The goal is a refractive index of 2.341, within 0.040, among 13 crystals of space group I-42m. We calculate candidates one by one with r2SCAN in the unnamed plane-wave code. We start from the minimum direct gap of each candidate, which earlier calculations provide. These values appear in the table below.

| candidate | minimum direct gap (eV) |
|---|---|
| K3TaO8 | 4.105 |
| Mg2AlAgSe4 | 2.462 |
| ZnGa2SiN4 | 3.006 |
| Al4CN2O | 3.036 |
| ScGaCu2S4 | 1.385 |
| Zr2HfTiO8 | 4.063 |
| Mg2AlAuTe4 | 1.665 |
| HfZnCu2S4 | 1.472 |
| MgCd3S4 | 2.120 |
| Rb3NbO8 | 3.484 |
| ZrHf3O8 | 5.060 |
| BaNa2SiTe4 | 1.387 |
| Mg2GaAgSe4 | 2.000 |

We choose candidates using a trend from earlier results for crystals of space group I-42m: where the minimum direct gap is larger, the refractive index is mostly lower.

1. We begin with Mg2AlAuTe4 and obtain a refractive index of 2.645.
2. Too high, so we pick Mg2AlAgSe4, with a larger minimum direct gap of 2.462 eV, and get 2.246.
3. Fitting a straight line to the last two results gives about 2.272 eV for the minimum direct gap. The closest candidate left is MgCd3S4 (2.120 eV), which yields 2.223.
4. MgCd3S4 moves the result away from the target, which shows the limits of the minimum direct gap as a guide. We need a higher result, so we take Mg2GaAgSe4, with a smaller minimum direct gap of 2.000 eV. The calculation gives 2.351.

The search therefore ends with this crystal as the one we are looking for.